To find a crystal among 8 films with (100) faces with an ionisation energy of 5.56 eV (within 0.20 eV), I calculated candidates one at a time using LDA in Quantum ESPRESSO. Earlier calculations give the mean nearest-neighbour distance of every candidate, listed below.

| candidate | crystal structure | film | mean nearest-neighbour distance (Å) |
|---|---|---|---|
| SiGeO4(100) | Pmn2_1 | 6.9 Å | 1.7477 |
| SrTiO3(100) | I4/mcm | 8.2 Å | 1.9737 |
| ZrTiO4(100) | P2_1 | 4.8 Å | 1.8969 |
| YSc5N6(100) | C2/m | 9.6 Å | 2.0888 |
| HfTiO4(100) | P-42_1m | 7.0 Å | 1.8871 |
| GaAlP2(100) | P-4m2 | 9.6 Å | 2.3226 |
| TiO2(100) | C2/m | 17.3 Å | 1.8335 |
| BaZrGe2(100) | Pmn2_1 | 3.9 Å | 2.7109 |

For films with (100) faces, earlier results suggest that a larger mean nearest-neighbour distance usually comes with a lower ionisation energy, so the choice follows that trend. The first candidate is ZrTiO4(100), and its ionisation energy comes out as 7.60 eV. Too high. Moving to a larger mean nearest-neighbour distance, the next candidate is GaAlP2(100) at 2.3226 Å, giving 5.65 eV. It falls within the tolerance, so the crystal has been found.